BN (Fmm2): setting the density by biaxial strain in the (010) plane

Goal of this search: a density of 2.15 g/cm³ for BN (Fmm2), with a tolerance of 0.01 g/cm³. The setting varied is biaxial strain in the (010) plane. Calculations use rev-vdW-DF2 in Quantum ESPRESSO. The choice of settings is fixed. Calculations can be done at 0, +1.5, +3 and +4.5 %, and at no other values.

The search begins at 0 %, with a result of 2.29 g/cm³. Here the result is too high. It is known that stretching a crystal usually lowers its density. Following this, we try +1.5 %. It yields 2.22 g/cm³.

The linear estimate from the last two runs is +3.0 %. Nearest to that is +3 %, which gives 2.15 g/cm³. That is close enough to 2.15 g/cm³. The search stops after three runs.